A target mean nearest-neighbour distance among crystals of space group P3m1

Among 9 crystals of space group P3m1, we seek one with a mean nearest-neighbour distance of 2.471 Å within 0.030 Å. The calculations use PBEsol as implemented in VASP 6.6.1, one candidate at a time. The table below lists the known mean atomic mass of each candidate.

```
candidate	mean atomic mass (u)
Si7SnC8	25.7
Sb2PCl	77.5
NbSi2C3	30.9
FeNi4Pt	80.9
Zn4Te3Se	90.4
SiGe5	65.2
TiSnTe	98.1
Ba2SbI	130.8
Si5Sn6C	72.1
```

In earlier results for crystals of space group P3m1, a higher mean atomic mass usually accompanies a larger mean nearest-neighbour distance. Candidates are chosen with this in mind.

1. The first candidate is NbSi2C3. Its mean nearest-neighbour distance comes out as 1.929 Å.
2. The value lies below the target, so we move to a higher mean atomic mass. SiGe5 has 65.2 u and gives 2.424 Å.
3. The last two results define a straight line. It meets the target at a mean atomic mass of roughly 68.5 u. We take Si5Sn6C (72.1 u), the nearest candidate left, and obtain 2.458 Å.

It matches 2.471 Å within the tolerance. The search ends after three runs.